Calculations with PBE+SOC in VASP are used to determine the strain along [001] under uniaxial stress at which BaSnO3 (cubic perovskite) reaches a mean nearest-neighbour distance of 2.2534 Å, allowing a deviation of 0.0006 Å. Calculations are available only at -1.5, -1, -0.5 and 0 %, so the answer can be given only in terms of these settings.

Starting at 0 %, the first run returns 2.2666 Å.

It is established that stretching a crystal usually moves its atoms apart. As the value found up to this point is too high, the search continued at -0.5 %, where the calculation gave 2.2623 Å.

A straight line through the last two runs reaches the target at about -1.53 %. The nearest available setting is -1.5 %, which gives 2.2537 Å.

No further calculation is required, as this result already lies within the tolerance.

The table below summarises these runs, each listed in its place in the sequence of the work.

| strain (%) | mean nearest-neighbour distance (Å) |
|---|---|
| 0 | 2.2666 |
| -0.5 | 2.2623 |
| -1.5 | 2.2537 |